# Selection from crystals that contain antimony by minimum direct gap

The minimum direct gap is calculated with HSE03 in VASP for one candidate at a time, until one of 12 crystals that contain antimony gives 2.246 eV within 0.070 eV. The crystal structures were relaxed with PBEsol before these calculations.

The mean atomic mass, already known for each candidate, is listed below.

| candidate | mean atomic mass (u) |
|---|---|
| AlInSbP (P3m1) | 73.63 |
| ZnSnSb2 (I-42d) | 106.90 |
| Ga4Sb3P (P-4m2) | 84.39 |
| GaInSb2 (P-4m2) | 107.02 |
| Ca3SbN (Pm-3m) | 51.20 |
| InNi2SbO6 (R3) | 45.00 |
| KLi2Sb (Heusler) | 43.68 |
| AlInSbP (Pmm2) | 73.63 |
| KNa2Sb (Heusler) | 51.71 |
| Na3Sb (P6_3/mmc) | 47.68 |
| AlIn2Sb3 (Cc) | 103.65 |
| TaCdSbO6 (F-43m) | 56.79 |

Among crystals that contain antimony, a higher mean atomic mass has mostly been found together with a smaller minimum direct gap in earlier calculations, and the search is guided accordingly.

The search starts with Na3Sb, for which 0.907 eV is obtained.

Too low. A lower mean atomic mass is chosen next, that of KLi2Sb (43.68 u), which yields 2.253 eV.

With two runs made in total, this crystal is identified as the one sought.